Which of 11 point defects in crystals that contain selenium has a change in volume per atom of 1.93 %, within 0.08 %? We calculate the change in volume per atom one candidate at a time with PET-OMat-S+D3(BJ) in UPET. For each candidate, the table gives the distance to the site's neighbours known from earlier calculations.

```
candidate	crystal structure	defect	mean distance to neighbours (Å)
WMo2Se3S3	Cm	As-doped, cell of 27 atoms	2.5675
W4TeSe4S3	P3m1	As-doped, cell of 36 atoms	2.5629
Ga2SeS	P3m1	As-doped, cell of 32 atoms	2.4113
MgSe	rock salt	In-doped, cell of 54 atoms	2.7917
In4TeSe2S	P3m1	As-doped, cell of 32 atoms	2.6205
Zn3Cd2SeS4	R3m	P-doped, cell of 30 atoms	2.3049
WMoSeS3	P3m1	Bi-doped, cell of 24 atoms	2.8661
InSe	R3m	Ge-doped, cell of 28 atoms	2.5387
ZrSe2	CdI2 type	Sn-doped, cell of 27 atoms	2.7401
Hf2SeS3	P3m1	Cl-doped, cell of 24 atoms	2.6529
Ga3InSe3S	P3m1	Sn-doped, cell of 32 atoms	2.5785
```

For point defects in crystals that contain selenium, earlier results link a larger distance to the site's neighbours mostly to a larger change in volume per atom. We pick candidates with this in mind.

The search begins with Cl-doped Hf2SeS3 and obtains -0.47 %. Since the value is too low, we choose Bi-doped WMoSeS3, with a larger distance to the site's neighbours of 2.8661 Å, and obtain 1.94 %. The result satisfies the target 1.93 %, so the search ends here. It takes two runs.